Which of 12 crystals that contain sulfur has a volume per atom of 19.80 Å³, to within 0.40 Å³? To answer this, the volume per atom is calculated candidate by candidate with PBEsol, using Quantum ESPRESSO 7.5.

The candidates are listed below together with their mean atomic mass, which is known beforehand.

```
candidate    structure  mean atomic mass (u)
MgS           P4_2/mnm                    28
Mg3ZnS4           C2/m                    33
Zn6BeHgS8         P3m1                    54
V3Au2TeS6        P-62m                    72
Hg2SeS          Pmc2_1                   128
CsLaTi2S6        P-6m2                    56
InCdAsS            R3m                    84
InCdPS             R3m                    73
AlAgS2            P3m1                    50
MgZn3S4          Pm-3m                    44
Cd3Hg3Se2S4         Cm                   102
Na8SeS3          Pm-3m                    30
```

The choice of candidate follows a trend seen in earlier results for crystals that contain sulfur: where the mean atomic mass is higher, the volume per atom is mostly larger as well. For Cd3Hg3Se2S4, with which the search opens, the result is 26.24 Å³. The result is above the target, so we continue with Zn6BeHgS8, a candidate with a lower mean atomic mass (54 u), and obtain 19.23 Å³. The straight line through the last two results hits the target near 58 u in mean atomic mass. Of the crystals left, CsLaTi2S6 is nearest, with 56 u. It comes out at 21.12 Å³. The search ends here without a match. Judging from the results so far and the rule that guided the selection, the sought crystal should have a mean atomic mass between 54 u and 56 u, yet none of the untried candidates falls within that interval. The closest result was that of Zn6BeHgS8, with 19.23 Å³.